Which of 14 crystals that contain oxygen has a shear modulus of 34.9 GPa within 3.0 GPa? To answer this, candidates were calculated one after another using MACE-MPA-0 as implemented in MACE 0.3.16.

The formation energy of each candidate, as known from earlier calculations, is listed in the table below.

```
candidate    structure  formation energy (eV/atom)
Hf4Cu3SnO12       Im-3                     −2.4861
ZnIn2GeO6        P-6m2                     −1.5811
Cd5Se4O         I4/mmm                     −0.5487
CaCd5O6          P-62m                     −1.4684
Li2GaInO4         P2/m                     −1.9380
ZnCdSiGeO6          Pc                     −1.7859
MgScGaO4           R3m                     −2.8324
AlInHgO4           R3m                     −1.7732
Mg3CdO4           C2/m                     −2.3562
Ca2TiSiO6       P4/mmm                     −3.1106
K2Si2O5         I4_1/a                     −2.6784
Sn4SeSO6           R3m                     −1.2749
BaSi3GeO9        P-6c2                     −2.8053
Mg3AlGaO6          R3m                     −2.5856
```

The choice of the next candidate draws on earlier results for crystals that contain oxygen, in which a higher formation energy was mostly accompanied by a lower shear modulus.

The first calculation, for MgScGaO4, yields a shear modulus of 63.5 GPa.

As the result exceeds the target, we turned to Mg3CdO4, whose formation energy is higher (−2.3562 eV/atom). The calculated value is 80.5 GPa.

For Mg3CdO4, the value departs from the target instead of approaching it. The formation energy alone therefore does not account for the trend. Since the result is too high, a candidate with a higher formation energy was selected, namely Sn4SeSO6 (−1.2749 eV/atom), which gives 35.3 GPa.

This crystal meets the requirement, and no further candidates were examined.